We determine the strain along [010] under uniaxial stress at which the band gap of GeSn3O8 (Cmmm) reaches 0.695 eV within 0.006 eV, using PBE calculations in CP2K 2026.2. Before the present calculations, each structure was relaxed with PBEsol. Within this study, simulations are restricted to -1, 0, +1 and +2 %.

Starting from 0 %, the result is 0.734 eV. The value exceeds the target. Since a single run gives no direction, we try +1 % next, obtaining 0.691 eV. This lies within the tolerance of the target, so the search ends after two runs. Exactly 0.695 eV corresponds, by interpolation, to roughly +0.91 %.